Matching a target band gap within a set of crystals that contain sulfur

In this protocol the band gap of 12 crystals that contain sulfur is calculated one crystal after the other with HSEsol in VASP until one of them reaches 1.43 eV within 0.10 eV. The crystal structures were taken from an earlier relaxation with r2SCAN+D3(BJ).

The following table lists the mean atomic mass of each candidate, which is already known.

| candidate | mean atomic mass (u) |
|---|---|
| HfTiSe3S (C2/m) | 82.56 |
| HfPtS4 (P2/m) | 83.64 |
| Ta2SnSe4S2 (P3m1) | 95.62 |
| InSbTe2S (R3m) | 104.77 |
| ZrHf2S6 (P-31m) | 71.17 |
| Cu2SO4 (P2/c) | 31.88 |
| InSbS (C2/m) | 89.55 |
| Ta2MoSe4S2 (P3m1) | 93.09 |
| W3MoS8 (Imm2) | 75.33 |
| Hg2SO4 (P2/c) | 71.03 |
| HfS2 (CdI2 type) | 80.87 |
| ReWS4 (P-3m1) | 83.05 |

In earlier results for crystals that contain sulfur, those with a higher mean atomic mass have mostly shown a smaller band gap, and the selection of candidates relies on this.

The search starts with InSbTe2S, whose band gap is calculated to be 0.24 eV.

Because the last result is too low, we move to HfPtS4, whose mean atomic mass of 83.64 u is lower. The calculation yields 1.40 eV.

This lies within the tolerance around the target of 1.43 eV, so this crystal is the one sought, found after two runs.